Finding the biaxial strain in the (0001) plane that gives Mo2TeSe2S (P3m1) its wanted maximum zone-centre phonon frequency without LO shift

This search asks at which biaxial strain in the (0001) plane Mo2TeSe2S (P3m1) reaches a maximum zone-centre phonon frequency without LO shift of 384 cm⁻¹, within 1 cm⁻¹. MACE 0.3.16 with MACE-MPA-0+D3(BJ) supplies the values. The available runs use 0, +0.5, +1 and +1.5 %, and nothing lies in between.

The search begins at +0.5 %, which gives 387 cm⁻¹. We need a second point, because the value is too high and one run does not show the way. At 0 % we get 389 cm⁻¹. The last step goes the wrong way, so the next run lies on the other side, at +1.5 %. It gives 381 cm⁻¹. A straight line through the last two runs reaches the target at about +0.94 %. The nearest available setting is +1 %, and it gives 384 cm⁻¹. This meets the target of 384 cm⁻¹ within the tolerance, after four runs in total.